For Mn2Sb2Te5 (P-3m1), the volume per atom depends on the strain along [11-20] under uniaxial stress. This search finds the strain along [11-20] under uniaxial stress that gives a volume per atom of 27.61 Å³, within 0.01 Å³. The calculations are done with PBE+D3(BJ) in VASP 6.6.1. The available settings are limited to -0.75, 0, +0.75 and +1.5 %.

At −0.75 %, the first run gives 27.44 Å³. The value so far is too low. Since stretching a crystal usually gives it more volume, the next setting is taken from the side this points to. That setting is +0.75 %. It gives 27.61 Å³. The result matches the target of 27.61 Å³ within the tolerance. No further runs are needed.